Adjusting biaxial strain in the (100) plane to reach a target volume per atom in SiGeSn (Cm)

The aim is to find the biaxial strain in the (100) plane at which the volume per atom of SiGeSn (Cm) reaches 27.1 Å³, within 0.1 Å³, using optB88-vdW calculations in CP2K 2026.2. The available settings are 0, +0.8, +1.6 and +2.4 %, and runs at settings in between are not possible.

Starting at 0 %, the calculation gives 26.8 Å³.

The value so far is too low. Because stretching a crystal usually gives it more volume, the next run uses +1.6 %, which gives 27.4 Å³.

From the last two runs, a straight line puts the target at about +0.80 %. Closest to that is +0.8 %, with a result of 27.1 Å³.

This lies within the tolerance, so the search ends here.